The question here is at which biaxial strain in the (010) plane the mean nearest-neighbour distance of GeSn3O4 (P2_1) reaches 2.040 Å, within 0.001 Å. Calculations with rev-vdW-DF2 in VASP are used to answer it. Only the settings -3, -2, -1 and 0 % were available for the runs.

First, 0 % is tried, giving 2.049 Å. It is known that stretching a crystal usually moves its atoms apart. With the present value too high, the next run therefore uses -1 %, which yields 2.046 Å. A straight line through the last two runs reaches the target at about -3.0 %. The nearest available setting is -3 %, and it gives 2.040 Å. Since this result is close enough to the target of 2.040 Å, the search ends.